# The biaxial strain in the (001) plane at which Si5GeC2 (Pmm2) reaches a chosen volume per atom

At which biaxial strain in the (001) plane does Si5GeC2 (Pmm2) have a volume per atom of 15.28 Å³, within 0.01 Å³? To find out, we run PBE calculations in GPAW 26.7.0 at several settings. Calculations are available only at -0.5, 0, +0.5 and +1 %, so the answer has to be chosen from among these settings.

At +1 %, the first run gives a value of 15.37 Å³.
As the value we have is too high, we use the fact that stretching a crystal usually gives it more volume to decide where to go next. This points to +0.5 %, for which the calculation gives 15.28 Å³.
The result agrees with 15.28 Å³ to within the tolerance, and no further runs are needed.